Adjusting the biaxial strain in the (0001) plane to obtain a chosen Fermi velocity for ZnCu (R-3m)

The aim of this part is to find the biaxial strain in the (0001) plane at which the Fermi velocity of ZnCu (R-3m) reaches 11.708 ×10⁵ m/s, to within 0.005 ×10⁵ m/s, using PW91 calculations in VASP. For the structures, I used geometries that had been relaxed earlier with PBEsol. Only the settings 0, +0.75, +1.5 and +2.25 % were available for the runs.

A first run was made at +2.25 % and gave 11.628 ×10⁵ m/s. A value below the target was obtained in the first run, which used a setting at one end of the range. The search is therefore continued on the one remaining side, with +0.75 %. The result is 11.708 ×10⁵ m/s. That is within the tolerance, so this run concluded the search.